The question is which biaxial strain in the (010) plane gives ZrCu (Cm) an in-plane stress of −2.832 GPa, allowing 0.300 GPa. It is settled by PET-OMAD-S calculations in UPET. Of all possible settings, only -2, -1, +1 and +2 % are covered by calculations.

The first run, at +1 %, gives 1.280 GPa. So far the result is too high, and more stretching needs more tensile stress. The search therefore moves to −1 %, which gives −1.289 GPa. On a straight line through the previous two results the target falls at about −2.2 %. Running at −2 %, the nearest setting, gives −2.650 GPa. The search is complete after three runs, since the result lies within the tolerance.